# Picking a candidate from crystals that contain lithium with a given mean nearest-neighbour distance

We have 17 crystals that contain lithium and want the one whose mean nearest-neighbour distance is 3.1325 Å, give or take 0.0500 Å. Each candidate is calculated separately with PBE in CP2K.

Here are the candidates with their mean atomic mass, which is known beforehand.

| candidate | mean atomic mass (u) |
|---|---|
| Li7InO4 (C2/m) | 18.95 |
| Li2SnPb (Heusler) | 84.95 |
| NaLi2Ga2 (I4/mmm) | 35.26 |
| SrLi3AlTe4 (P-43m) | 71.76 |
| NaLiSc2F8 (P2/m) | 22.65 |
| LiPb (CsCl type) | 107.07 |
| LiNbS3 (R-3c) | 39.21 |
| Li4YTaO6 (C2) | 32.80 |
| Li4MnF7 (F-43m) | 17.97 |
| Li2NbPO6 (R3) | 23.38 |
| LiPd (CsCl type) | 56.68 |
| Li2O (Pn-3m) | 9.96 |
| LiY3Te2S3 (P-62m) | 69.45 |
| Li6WO6 (R-3) | 24.73 |
| Li3NbTe2S2 (Cmm2) | 54.13 |
| Na7LiO4 (P-43m) | 19.32 |
| Li2TaNbSe6 (R-3) | 76.16 |

For crystals that contain lithium, previous results suggest that the mean atomic mass and the mean nearest-neighbour distance tend to rise together. So a candidate with a higher mean atomic mass is likely to have a larger mean nearest-neighbour distance as well.

The calculation for Li6WO6, the first candidate, gives 1.9312 Å. The result is below the target, so I moved to a crystal with a higher mean atomic mass, namely LiPb (107.07 u). That gives 3.1265 Å. So this crystal is the one, found after two runs.